Here I looked for the biaxial strain in the (0001) plane that gives MgSnTeS (R3m) a band gap of 0.650 eV, allowing a deviation of 0.008 eV. All runs used TASK in GPAW. Before these calculations, the structures were relaxed with r2SCAN+rVV10, which is a different method from the one used for the values here. One thing to be aware of is that the setting cannot be varied freely. Runs are possible at -1.5, -1, -0.5 and 0 % and at no other values.

I started at 0 %, which gives 0.804 eV.
Starting at an extreme setting has a useful consequence here: the value was too high, so every remaining candidate lies on the same side. The next run used -1 % and returned 0.702 eV.
A linear estimate from the last two runs suggests -1.51 %. I ran the nearest available setting, -1.5 %, and got 0.654 eV.
That is close enough to 0.650 eV, so no further runs were needed.